We look among 12 crystals that contain selenium for one with a minimum optical phonon frequency of 35.1 cm⁻¹, to within 3.0 cm⁻¹. Each candidate is calculated separately with PBE in VASP 6.6.1.

For each candidate the mean atomic mass is known in advance. The values are as follows.

```
candidate        structure  mean atomic mass (u)
Bi2Sb2Te3Se3            Cm                   128
CdHgTeSe              Pmm2                   130
ZrHfSe4             P2_1/m                    98
BeCd2HgSe4              Pm                    94
Zn3Cd2Te3Se2           R3m                    96
Mg2CdSe3             P-3m1                    66
Na2Se         antifluorite                    42
NaLuSe2               R-3m                    89
BaAg2Se2            I4/mmm                   102
HgCdSe2              P-4m2                   118
ZrCdSeC               P3m1                    74
HgSe              wurtzite                   140
```

Among crystals that contain selenium, a higher mean atomic mass has mostly gone with a lower minimum optical phonon frequency in earlier results, and this guides which candidate to try next. The first candidate is Zn3Cd2Te3Se2, and its minimum optical phonon frequency comes out at 22.6 cm⁻¹. The result falls short, so we pick NaLuSe2, with a lower mean atomic mass of 89 u. Its result is 102.5 cm⁻¹. The last two results, joined by a straight line, indicate a mean atomic mass of about 95 u. The next candidate is therefore BeCd2HgSe4, whose mean atomic mass of 94 u is closest, and the calculation gives 26.4 cm⁻¹. Result of the search: no match. The values computed so far, read against the search rule, place the required mean atomic mass between 89 u and 94 u. None of the candidates we have not yet tried lies in that range. The value for BeCd2HgSe4, 26.4 cm⁻¹, was the closest.